This section identifies which of 11 crystals that contain antimony reaches a band gap of 0.430 eV to within 0.030 eV. Each candidate is calculated in turn with PBE in FLEUR. Prior to these calculations, the structures were relaxed with r2SCAN. The table below gives the known mean atomic mass for every candidate.

| candidate | mean atomic mass (u) |
|---|---|
| K3Sb (P6_3/mmc) | 60 |
| Li3Sb (P6_3/mmc) | 36 |
| Li3Sb (Fm-3m) | 36 |
| Rb3Sb (Fm-3m) | 95 |
| Cd7Sb (P4/mmm) | 114 |
| Li2AgSb (F-43m) | 61 |
| InAuPdSb (F-43m) | 135 |
| Cd3Sb2 (Pn-3m) | 116 |
| K3Sb (Fm-3m) | 60 |
| Li6BiSb (R-3m) | 47 |
| NbGe2Sb (R3m) | 90 |

For crystals that contain antimony, earlier results indicate that the band gap is mostly smaller where the mean atomic mass is higher. This trend guides the search. We start with Cd3Sb2, which gives 0.000 eV. This is below the target, so a crystal with a lower mean atomic mass is next: Li2AgSb, with 61 u. It gives 0.185 eV. Being below the target, the result calls for a lower mean atomic mass. The next candidate, Li3Sb (P6_3/mmc) at 36 u, gives 0.494 eV. Since the result exceeds the target, the next candidate has a higher mean atomic mass. This is Li6BiSb (47 u), which gives 0.505 eV. Against the rule of thumb, Li6BiSb leads away from the target, indicating that the mean atomic mass alone does not decide the result. We continue the search. Being above the target, the result calls for a higher mean atomic mass. The next candidate, K3Sb (P6_3/mmc) at 60 u, gives 0.436 eV. This matches the target of 0.430 eV, so the search ends with this crystal.